# HfNbC2 (P4/mmm): the biaxial strain in the (100) plane required for a prescribed strain normal to the plane

We sought the biaxial strain in the (100) plane at which the strain normal to the plane of HfNbC2 (P4/mmm) reaches 0.44 %, within 0.09 %, using PBE calculations in VASP 6.6.1. Runs can be carried out only at -1.6, -0.8, +0.8 and +1.6 %, with no intermediate settings.

The first run, at -1.6 %, gives 0.94 %. So far the value is too high. It is known that a crystal that is stretched in a plane usually gets thinner across it, and the search therefore continues with +0.8 %, for which we obtain -0.41 %.

The linear estimate based on the last two runs is about -0.71 %, and the closest setting that can be used, -0.8 %, gives 0.45 %. Since this is within the tolerance, the search is complete after three runs.